Aim of this series: the share of O replaced by S giving ScBO3 (R-3c) a density of 3.130 g/cm³ within 0.040 g/cm³, found from runs with PBE in CP2K. We could run the calculations at 0, 33.3, 66.7, 83.3 and 100 %, and at no other settings.

First run at 100 %: 2.602 g/cm³. The result of the first run, made at an end of the range of settings, was too low. That left only the settings on one side. 83.3 % was tried next and gave 2.718 g/cm³. Fitting a straight line to the last two runs gave about 24 %. The closest setting on hand, 33.3 %, was run next and gave 3.136 g/cm³. That met the target within the tolerance. The search was closed after three runs.